Locating the biaxial strain in the (0001) plane at which GaSe (R3m) attains a given mean nearest-neighbour distance

To establish the biaxial strain in the (0001) plane that gives GaSe (R3m) a mean nearest-neighbour distance of 2.450 Å (tolerance 0.001 Å), a series of r2SCAN+D3(BJ) calculations was performed with GPAW 26.7.0. Runs are available at -2, -1, 0, +1 and +2 % and at no other settings.

An initial calculation at -2 % returned 2.433 Å. The next setting, -1 %, was selected on physical grounds: the value so far was too low, and stretching a crystal usually moves its atoms apart. This run gave 2.439 Å. A linear estimate based on the last two runs places the target near +0.8 %. We therefore calculated at +1 %, the closest available setting, and obtained 2.450 Å. The result is within the tolerance, and no further runs were needed. In total the search took three runs.